For TiSi2 (Fddd), we vary the pressure until the lattice parameter c matches 8.488 Å within 0.006 Å. All runs use r2SCAN in GPAW. The available settings are limited to 0, 3, 6 and 9 GPa.

The first run, at 0 GPa, gives 8.527 Å. We know that pressure usually shortens the lattice parameters. As the present value is too high, the search continues with 3 GPa and obtains 8.485 Å.

This value is within the tolerance, which ends the search. Interpolation between the runs gives about 2.79 GPa as the setting for exactly 8.488 Å.